## Choosing among crystals that contain thulium by their densities of states near the Fermi level

Among 10 crystals that contain thulium, we look for one with a density of states near the Fermi level within 0.1 states/eV per atom of 3.7 states/eV per atom. Calculations with PBE in VASP are run for one candidate at a time.

The table below lists the mean nearest-neighbour distance of every candidate, taken from earlier calculations.

<table>
<tr><th>candidate</th><th>structure</th><th>mean nearest-neighbour distance (Å)</th></tr>
<tr><td>TmAg2B2C</td><td>I4/mmm</td><td>1.970</td></tr>
<tr><td>TmMn2B2C</td><td>I4/mmm</td><td>1.886</td></tr>
<tr><td>TmN</td><td>rock salt</td><td>2.413</td></tr>
<tr><td>TmSc</td><td>WC type</td><td>3.393</td></tr>
<tr><td>TmSb</td><td>rock salt</td><td>3.120</td></tr>
<tr><td>TmYAg2</td><td>Heusler</td><td>3.158</td></tr>
<tr><td>TmLuIn2</td><td>Heusler</td><td>3.244</td></tr>
<tr><td>TmCo2Si2</td><td>I4/mmm</td><td>2.415</td></tr>
<tr><td>LaTm</td><td>WC type</td><td>3.685</td></tr>
<tr><td>TmNi2B2C</td><td>I4/mmm</td><td>1.855</td></tr>
</table>

Among crystals that contain thulium, a larger mean nearest-neighbour distance mostly goes with a higher density of states near the Fermi level, according to earlier results. We use this to choose the next candidate.

Our first choice is TmMn2B2C, and its density of states near the Fermi level is 1.5 states/eV per atom. To bring the value up, we pick a crystal whose mean nearest-neighbour distance is larger: TmYAg2, at 3.158 Å. The result is 2.4 states/eV per atom. Too low. A larger mean nearest-neighbour distance should help, so the next candidate is LaTm, with a mean nearest-neighbour distance of 3.685 Å. It gives 4.6 states/eV per atom. A linear estimate based on the last two results points to a mean nearest-neighbour distance of about 3.469 Å. We take TmSc, whose mean nearest-neighbour distance of 3.393 Å is closest among those left, and get 3.8 states/eV per atom. No further crystals need to be checked, since this one is within the tolerance of the target.